Task: among 11 films that contain magnesium, find one whose ionisation energy is 6.3 eV, within 0.1 eV. The ionisation energy comes from HSE06 calculations in VASP 6.6.1, done one at a time. The table below gives the band gap of every candidate, taken from earlier calculations.

| candidate | crystal structure | film | band gap (eV) |
|---|---|---|---|
| Mg3BN3(110) | P4/mmm | 8.7 Å | 1.606 |
| MgSn2Pb2Se5(100) | Imm2 | 8.3 Å | 1.512 |
| MgZnSe2(110) | I-42d | 4.1 Å | 3.764 |
| Mg2ZnCdO4(11-20) | P3m1 | 8.3 Å | 2.895 |
| BaMg2As2(11-20) | P-3m1 | 11.2 Å | 1.668 |
| Mg2C(111) | antifluorite | 15.7 Å | 1.464 |
| Mg2ZnCdSe4(100) | I-42m | 14.8 Å | 1.506 |
| MgZn2P2(11-20) | P-3m1 | 7.8 Å | 1.619 |
| MgZn3Cd2S6(10-10) | P31m | 5.9 Å | 3.550 |
| MgS(11-20) | wurtzite | 6.0 Å | 4.284 |
| Mg2SbN3(100) | Cmc2_1 | 5.1 Å | 2.424 |

In films that contain magnesium, as earlier results show, the ionisation energy mostly rises with the band gap: a larger band gap goes with a higher ionisation energy. This guides the search.

1. The first calculation, for MgSn2Pb2Se5(100), gives 4.7 eV.
2. That is too low, so the next candidate has a larger band gap: Mg2ZnCdO4(11-20), with 2.895 eV. It gives 6.3 eV.

That settles it: this is the crystal that was looked for.